Searching crystals that contain gallium for a target minimum direct gap

The target is a minimum direct gap of 0.859 eV, within 0.040 eV. There are 8 crystals that contain gallium to choose from. Candidates are calculated one by one, using PBEsol+SOC in GPAW 26.7.0. Before these calculations, the structures were relaxed. The method for that step was r2SCAN. No calculation is needed for the mean atomic mass. It is known for every candidate, as listed.

| candidate | structure | mean atomic mass (u) |
|---|---|---|
| Ga8As5P3 | Amm2 | 64 |
| Al3GaAs2P2 | Pm | 45 |
| NaGaO2 | P6_3/mmc | 31 |
| GaBSbAs | R3m | 69 |
| YGa2InN4 | I-4 | 50 |
| Ga4As3P | Amm2 | 67 |
| GaCuO2 | P6_3/mmc | 41 |
| YGaN2 | P3m1 | 47 |

Earlier results cover crystals that contain gallium. In them, the minimum direct gap is mostly smaller where the mean atomic mass is higher. This helps decide which candidate to try.

The search begins with YGa2InN4. The minimum direct gap is 1.562 eV. Too high. The next candidate needs a higher mean atomic mass. That is GaBSbAs, at 69 u. Its result is 0.642 eV. Use a straight line through the two latest results. It suggests a mean atomic mass of about 65 u. The nearest candidate left is Ga8As5P3, at 64 u. It gives 0.838 eV. This is the crystal we were looking for.